# Which of the crystals of three elements has the wanted mean nearest-neighbour distance

Among 11 crystals of three elements, I looked for one with a mean nearest-neighbour distance of 2.652 Å, within 0.030 Å. I calculated the mean nearest-neighbour distance with PBE in the unnamed code, one candidate at a time.

The table below gives the known mean atomic mass of every candidate.

| candidate | structure | mean atomic mass (u) |
|---|---|---|
| Sc3InN4 | C2/m | 38 |
| TiVW2 | P2/m | 117 |
| Al2CoCu | P4/mmm | 44 |
| ZnPtF6 | R-3 | 47 |
| SiGe5Pb4 | Imm2 | 122 |
| YTaGa6 | I4mm | 86 |
| InCuO2 | R3m | 53 |
| Zr3HfS8 | I-42m | 59 |
| LiTiO2 | I4_1/amd | 22 |
| Zr4Se3S | Pm-3m | 79 |
| Hf4CdPd | C2/m | 155 |

In my earlier results for crystals of three elements, those with a higher mean atomic mass mostly also have a larger mean nearest-neighbour distance. I used this to guide the choice, but only within crystals of three elements.

The search began with ZnPtF6, which gave a mean nearest-neighbour distance of 1.978 Å. The result was below the target, so the next run was SiGe5Pb4, with its higher mean atomic mass of 122 u. It gave 2.653 Å. That matches the target of 2.652 Å within the tolerance, which makes this crystal the one sought. The search took two runs.